The aim was to find the strain along [111] under uniaxial stress at which the volume per atom of AlIr (CsCl type) reached 13.053 Å³, within 0.009 Å³. This was determined by calculations with LDA in Quantum ESPRESSO 7.5. The calculations were restricted to -3, -2, -1 and 0 %, and no other settings were available.

The first run, at 0 %, gave 13.108 Å³.

The current value was too high, and because stretching a crystal usually gives it more volume, the search turned to the side this implied. At −1 % the result was 13.047 Å³.

This met the target of 13.053 Å³ within the tolerance, and no further runs were made.